The task is to find the share of As replaced by P that brings the lattice parameter c of ZnGeAs2 (I-42d) to 10.97 Å, within 0.03 Å. Each run is a PET-OMat-S calculation in UPET. Only the settings 0, 25, 50, 75 and 100 % are open to us.

The starting point is 100 %. There the value is 10.84 Å.

The first run used an extreme setting. Its value is too low. Only settings on one side remain. The next run uses 75 %. It gives 10.97 Å.

The target was 10.97 Å. This result lies within the tolerance, so we stop after two runs.